We have 15 films that contain indium and want the one whose surface energy is 1.378 J/m², give or take 0.040 J/m². Each candidate is calculated separately with MACE-MPA-0 in MACE. Previous calculations have already provided the mean nearest-neighbour distance of all candidates, as shown here:

| candidate | crystal structure | film | mean nearest-neighbour distance (Å) |
|---|---|---|---|
| Al2GaIn2As5(010) | Cm | 4.1 Å | 2.4717 |
| AlIn4As2P3(010) | Cm | 6.2 Å | 2.4954 |
| ScIn3(111) | Cu3Au type | 7.7 Å | 3.1413 |
| AlGa3In2N6(10-10) | P31m | 14.8 Å | 1.9515 |
| AlGaIn2Sb4(11-20) | P3m1 | 6.7 Å | 2.7235 |
| AlInO3(001) | C2/m | 11.7 Å | 1.8496 |
| AlInP2(010) | Cm | 10.0 Å | 2.4077 |
| InCuO2(11-20) | P3m1 | 7.0 Å | 2.0075 |
| In2S3(11-20) | R-3c | 6.6 Å | 2.5275 |
| Sr2InSbN4(100) | C2/m | 11.6 Å | 2.3014 |
| Sc2GaInN4(110) | P4/mmm | 6.7 Å | 2.1514 |
| Al3InN4(010) | Cm | 4.8 Å | 1.8723 |
| In2O3(100) | C2/m | 19.3 Å | 2.0942 |
| Ga3In2As5(100) | Imm2 | 4.2 Å | 2.4818 |
| In6Sb3AsP2(10-10) | P31m | 6.7 Å | 2.6269 |

What helps in picking candidates is that, for films that contain indium, earlier results mostly pair a larger mean nearest-neighbour distance with a lower surface energy. Starting with AlInP2(010), the result is 0.645 J/m². Too low. A smaller mean nearest-neighbour distance should help, so Al3InN4(010) is next, with a mean nearest-neighbour distance of 1.8723 Å, and it gives 1.811 J/m². A straight line through the last two results puts the target at a mean nearest-neighbour distance of about 2.0711 Å. Of the remaining candidates, In2O3(100) comes nearest (2.0942 Å), and it gives 0.511 J/m². The linear estimate through the last two runs is a mean nearest-neighbour distance near 1.9462 Å. The best match left is AlGa3In2N6(10-10), with 1.9515 Å, giving 1.367 J/m². So this crystal is the one, found after four runs.